**Finding the strain along [1-100] under uniaxial stress that gives SnS2 (R-3m) its wanted transverse strain**

This search asks at which strain along [1-100] under uniaxial stress SnS2 (R-3m) reaches a transverse strain of 0.639 %, within 0.060 %. VASP with r2SCAN+D3(BJ) supplies the values. The available runs use -2.4, -1.2, +1.2 and +2.4 %, and nothing lies in between.

We start at +1.2 % and obtain −0.305 %. So far the value is too low. We know that a crystal that is stretched in one direction usually shrinks across it. This points to −2.4 % as the next setting, and it yields 0.610 %. With this value inside the tolerance, no further run is needed.